Searching crystals that contain tantalum for a target Fermi velocity

Below, 10 crystals that contain tantalum are examined one at a time until one has a Fermi velocity within 0.07 ×10⁵ m/s of 4.26 ×10⁵ m/s. Each Fermi velocity is calculated with RPBE in SIESTA. The crystal structures were relaxed beforehand with a different method, PBEsol. The following table lists the known mean atomic mass of each candidate.

```
candidate  structure  mean atomic mass (u)
TaMoCO          P3m1                    76
TaMoCS          P3m1                    80
HfTa            Cmmm                   180
TaW             R-3m                   182
TaNb            Cmmm                   137
TaNbW2         F-43m                   160
TaMn            Cmmm                   118
ScTa          P4/mmm                   113
TaMoCN          P3m1                    76
TaC          WC type                    96
```

Earlier results for crystals that contain tantalum show that those with a higher mean atomic mass mostly have a higher Fermi velocity. This guides the choice of the next candidate.

1. First we calculate TaC, which gives 3.74 ×10⁵ m/s.
2. Too low. Moving to a higher mean atomic mass, the search takes ScTa, at 113 u, which returns 3.49 ×10⁵ m/s.
3. Contrary to the rule of thumb, ScTa takes us further from the target. The mean atomic mass clearly does not decide everything, and we carry on. Since the value falls short of the target, TaNb was taken next because of its higher mean atomic mass of 137 u. The result is 5.49 ×10⁵ m/s.
4. The last two results, joined by a straight line, suggest a mean atomic mass of about 122 u. Among those left, TaMn (118 u) is closest. The result is 4.22 ×10⁵ m/s.

The search therefore ends with this crystal.